For SrSnO3 (cubic perovskite), we look for the pressure at which the mean nearest-neighbour distance equals 2.165 Å to within 0.003 Å. Each run uses PBEsol in Quantum ESPRESSO. Runs are possible only at 0, 4, 8 and 16 GPa, so the answer is limited to these settings.

We start at 0 GPa and obtain 2.198 Å. Setting 8 GPa is tried next and gives 2.165 Å. The choice follows from the last result being too high, since pressure usually brings the atoms closer together. With this, the target is met and the search is complete.